A search for a set elastic constant C33 across crystals of space group P-3m1

We calculate the elastic constant C33 of 12 crystals of space group P-3m1 one by one with PBEsol in the unnamed code until one lands within 20.00 GPa of 91.73 GPa.

Earlier calculations supply the volume per atom for every candidate. The table collects these values.

```
candidate  volume per atom (Å³)
MgCdTe2                    26.6
SiGe5                      22.3
ZnNiSn2                    18.7
LaLuAl2O6                  12.3
AlCu2Ru                    12.7
BaCa2F6                    15.2
In2CuAg                    20.1
Ti2VC3                      9.5
AlInCu2O4                  11.7
ZrCrN2                     10.4
In2Au2Sn                   23.2
CuPdSn2                    19.0
```

The choice draws on earlier results for crystals of space group P-3m1: where the volume per atom is larger, the elastic constant C33 is mostly lower.

Starting with AlInCu2O4, we obtain 451.36 GPa. Too high. The next choice is In2Au2Sn, with a larger volume per atom of 23.2 Å³, and it returns 80.51 GPa. This crystal fits the target of 91.73 GPa, and the search stops here.